We look for the biaxial strain in the (0001) plane that gives SiC (P6_3mc) a mean nearest-neighbour distance of 1.8882 Å, within 0.0030 Å. Each run is a PBE+D3(BJ) calculation in SIESTA. Runs were possible at a fixed set of settings only. These were -3, -1.5, 0, +1.5 and +3 %.

The first run is at -1.5 %. It gives 1.8681 Å. The search tries +1.5 % next and gets 1.8996 Å. The reason for this choice is simple. The value was too low, and stretching a crystal usually moves its atoms apart.

A linear estimate puts the target at roughly +0.4 %. We try 0 %, the nearest setting, and get 1.8891 Å. The value is within the tolerance. No further runs are needed.

The following table gathers the runs described above, in the order they were done.

```
strain (%)  mean nearest-neighbour distance (Å)
-1.5                                     1.8681
1.5                                      1.8996
0                                        1.8891
```